The biaxial strain in the (100) plane giving NiPtIr2Si4 (Pm) a density of 11.248 g/cm³ (within 0.020 g/cm³) is sought. Each run uses PBEsol in GPAW. Runs are available only at -3, -2, -1 and 0 %.

First run at -1 % gives 11.379 g/cm³. Because stretching a crystal usually lowers its density, a value that is too high calls for a step toward 0 %. Run at 0 %: 11.235 g/cm³. The result is close enough to 11.248 g/cm³. Search ends.